The pressure that gives K2Se (antifluorite) a chosen transverse speed of sound

At which pressure does the transverse speed of sound of K2Se (antifluorite) come to 1.750 km/s, within 0.008 km/s? Calculations with PBEsol in Quantum ESPRESSO 7.5 answer this. Only the settings 0, 1, 2 and 3 GPa are available for this search.

Starting at 0 GPa, the calculation gives 1.918 km/s.
The first result, from a setting at the end of the range, lies above the target. The remaining settings all lie on one side, and the search picks 2 GPa from them. This run returns 1.819 km/s.
A linear estimate from the last two runs puts the target near 3.4 GPa. The run at 3 GPa, the closest setting available, gives 1.748 km/s.
This meets the target of 1.750 km/s within the tolerance, so no further run follows.

For reference, the table lists each run in the order in which it was performed.

| pressure (GPa) | transverse speed of sound (km/s) |
|---|---|
| 0 | 1.918 |
| 2 | 1.819 |
| 3 | 1.748 |